**Selecting one of the films that contain silicon by its work function**

The aim is to find, among 11 films that contain silicon, one whose work function is 4.281 eV within 0.050 eV. Candidates are done one at a time, with LDA in VASP. For each candidate, the mean nearest-neighbour distance is already known from earlier calculations. The values follow.

```
candidate	crystal structure	film	mean nearest-neighbour distance (Å)
SrCuAgSi(11-20)	R3m	8.4 Å	2.57
PtIrSi2(100)	Pmn2_1	7.1 Å	2.34
NiSi(100)	Pnma	10.1 Å	2.25
W2MoSi5Ge(010)	Fmm2	13.6 Å	2.53
PtSi(010)	Pnma	7.2 Å	2.36
PdPtSiGe(100)	Pmn2_1	7.2 Å	2.39
ZrTiSi4(010)	Pmmn	5.4 Å	2.49
TiSi(001)	Pnma	7.4 Å	2.43
Hf2Ti3Si5(010)	–	10 Å, Hf at the surface	2.61
CoNiSiGe(010)	Pmc2_1	5.7 Å	2.21
Co2NiSi6(001)	Immm	16.8 Å	2.28
```

Earlier results on films that contain silicon give a trend. Where the mean nearest-neighbour distance is larger, the work function is mostly smaller. The choice of candidate follows it.

First comes SrCuAgSi(11-20), with a work function of 3.823 eV.

Since this falls short of the target, the search moves to a smaller mean nearest-neighbour distance. TiSi(001) has 2.43 Å and gives 4.297 eV.

Its value meets the target of 4.281 eV. This is the crystal that was looked for.